We look for the biaxial strain in the (11-20) plane that brings the density of MnB2 (P6/mmm) to 6.028 g/cm³, with a tolerance of 0.020 g/cm³, using MACE-MPA-0 calculations in MACE. The runs are restricted to -3.6, -2.4, -1.2 and 0 %, and no other settings can be used.

A first run at 0 % yields 5.931 g/cm³. The current value is too low, and stretching a crystal usually lowers its density. This points towards −1.2 %, where the result is 6.031 g/cm³.

As this falls within the tolerance, we stop the search, having made two runs in total. An interpolation between the runs suggests that the value would be exactly 6.028 g/cm³ at roughly −1.16 %.